## Selecting among crystals that contain oxygen by Young's modulus

Which of 12 crystals that contain oxygen has a Young's modulus of 147 GPa, within 5 GPa? The Young's modulus is calculated with PBEsol in VASP, one candidate at a time. Previous calculations supply the volume per atom for all candidates. They are collected in the following table.

| candidate | volume per atom (Å³) |
|---|---|
| CsAuO (I4/mmm) | 26.12 |
| TiO2 (C2/m) | 11.84 |
| MgSnO3 (cubic perovskite) | 12.70 |
| ZrHfO4 (P-4m2) | 10.94 |
| AlInO3 (cubic perovskite) | 9.95 |
| Sr2CaMoO6 (Fm-3m) | 13.90 |
| YAsO4 (I4_1/amd) | 13.09 |
| ScNbGe2O8 (I-4m2) | 11.18 |
| LaClO (P4/nmm) | 18.89 |
| CaTa2O6 (P-31m) | 13.23 |
| Li2GaInO4 (P2/m) | 9.90 |
| CO2 (P4_12_12) | 7.57 |

Earlier results for crystals that contain oxygen show that those with a larger volume per atom mostly have a lower Young's modulus. This guides the choice of the next candidate.

First comes Li2GaInO4, whose Young's modulus is 160 GPa.

The result is too high. With a larger volume per atom of 10.94 Å³, ZrHfO4 is next and gives 200 GPa.

The result for ZrHfO4 moved away from the target, against the rule of thumb. So the volume per atom is not all that counts, and the search goes on. Since the result is too high, Sr2CaMoO6, whose volume per atom is larger at 13.90 Å³, was calculated next, giving 104 GPa.

Joining the last two results by a straight line gives a volume per atom of about 12.57 Å³. Among those left, MgSnO3, at 12.70 Å³, is nearest. Its result is 192 GPa.

The linear estimate from the last two results places the target near a volume per atom of 13.31 Å³. The closest candidate left is CaTa2O6 (13.23 Å³), which yields 136 GPa.

Too low, so we move to a smaller volume per atom. For YAsO4, with 13.09 Å³, the result is 149 GPa.

This is the crystal sought. It was found after six runs.